Target: a work function of 4.13 eV for In (bcc), within 0.01 eV, to be reached by adjusting the thickness of a film with (111) faces. Runs use PBEsol in VASP 6.6.1. We can run at 4.3, 6.4, 8.6 and 10.7 Å, nothing in between.

Run one is at 6.4 Å and gives 4.01 eV. That is too low, and one run does not show which way to go, so a second run is made at 4.3 Å. It gives 4.13 eV. That meets the target of 4.13 eV: 4.3 Å gives 4.13 eV.